Here is a search problem. For AlN (P6_3/mmc), at which thickness of a film with (11-20) faces does the electron affinity come to 2.906 eV within 0.020 eV? The runs use PBE in VASP 6.6.1. Only the settings 5, 6.6, 8.3 and 9.9 Å are open to us, so we work with these.

At 5 Å, the first calculation gives 3.131 eV.

We began at one end of the range and got a value above the target. The search can only continue in one direction now. Trying 8.3 Å gives 2.779 eV.

The results at 5 Å and 8.3 Å lie on either side of the target. A run at 6.6 Å, between them, gives 2.911 eV.

That is within the tolerance of the target, so no further runs are needed.